At what share of O replaced by Se does the lattice parameter a of CaO (rock salt) come to 5.4691 Å, within 0.0500 Å? This is settled by calculations with Quantum ESPRESSO using PBEsol. In practice this question can only be addressed at 0, 25, 50, 75 and 100 %, since these are the only settings at which runs are possible.

Starting at 100 %, one obtains 5.8679 Å. A value that is too high at the very end of the range leaves only the settings on one side to be tried, and the search accordingly moved to 75 %, where the result was 5.6769 Å.

The last two results, joined by a straight line, point to a setting of about 48 %. The nearest one, 50 %, gives 5.4434 Å. As this result falls within the tolerance around the target of 5.4691 Å, the search stopped at this point.